## Setting the density of Al2CoRu (I4/mmm) by varying the strain along [100] under uniaxial stress

Sought: the strain along [100] under uniaxial stress that brings the density of Al2CoRu (I4/mmm) to 7.003 g/cm³, within 0.005 g/cm³. Each run uses PW91 in SIESTA. The available settings are -1, 0, +1 and +2 %. No other setting can be run.

A first run at +1 % yields 6.938 g/cm³. It is known that stretching a crystal usually lowers its density. Because the current value is too low, the next run used -1 % and obtained 7.005 g/cm³. Since the result is within the tolerance, the search ends.